**Finding the pressure that gives Pb3SeS2 (Immm) a target mean nearest-neighbour distance**

Calculations with MACE-MPA-0 in MACE 0.3.16 are used to find at which pressure the mean nearest-neighbour distance of Pb3SeS2 (Immm) comes to 2.98 Å, within 0.01 Å. The available settings are 0, 2, 4, 6 and 8 GPa. No other settings can be run.

The first run, at 0 GPa, gives 3.02 Å. The value so far is too high. Since pressure usually brings the atoms closer together, the next setting is 4 GPa. It gives 2.95 Å. From a straight line through the last two points, the target lies at about 2.3 GPa. The run at 2 GPa gives 2.98 Å. This is within the tolerance, so the search ends.